We search 13 sheets that contain bromine for an electron affinity of 4.138 eV, within 0.060 eV, and calculate the electron affinity for one candidate at a time with PBE in GPAW. The table below lists the mean nearest-neighbour distance for each candidate, taken from earlier calculations.

```
candidate,mean nearest-neighbour distance (Å)
LiGaBr4,2.5786
TiCdBr6,2.5712
InBr,3.0230
SrCa3Cd4Br16,2.8504
GaAgBr4,2.6136
MgCdBr4,2.7304
CdSnBr6,2.6791
MoBr2O2,2.0243
SrCdBr4,2.8733
TaInP2Br2,2.5599
PbBrCl,2.9796
Re3Te2Se2Br,2.5761
ZnSiBr6,2.4625
```

Earlier results show a trend for sheets that contain bromine. When their mean nearest-neighbour distance is larger, their electron affinity is mostly smaller, so I let this guide the choice.

1. Our first calculation treats MoBr2O2 and gives an electron affinity of 5.466 eV.
2. This is above the target, so we pick a crystal with a larger mean nearest-neighbour distance next: ZnSiBr6, with a mean nearest-neighbour distance of 2.4625 Å. It gives 4.500 eV.
3. We fit a straight line to the last two results and obtain a mean nearest-neighbour distance of about 2.6267 Å for the target. The closest remaining candidate, GaAgBr4 with 2.6136 Å, gives 4.757 eV.
4. The result for GaAgBr4 moves away from the target, against the rule of thumb, so the mean nearest-neighbour distance is not all that counts. We continue the search. Because the result is too high, we move to a larger mean nearest-neighbour distance and choose SrCa3Cd4Br16 (2.8504 Å). Its result is 4.129 eV.

That is close enough to 4.138 eV, and the search ends with this crystal.